## The biaxial strain in the (0001) plane at which AlGaO3 (R3c) reaches a target volume per atom

We ask at which biaxial strain in the (0001) plane the volume per atom of AlGaO3 (R3c) reaches 9.12 Å³, within 0.02 Å³. We answer this with LDA calculations in the unnamed code. Calculations are available only at 0, +1.2, +2.4 and +3.6 %.

We begin with 0 %, which gives 8.84 Å³.

The result to date is too low. The next step follows from the fact that stretching a crystal usually gives it more volume. Setting +2.4 % gives 9.13 Å³.

With this result inside the tolerance, the search stops.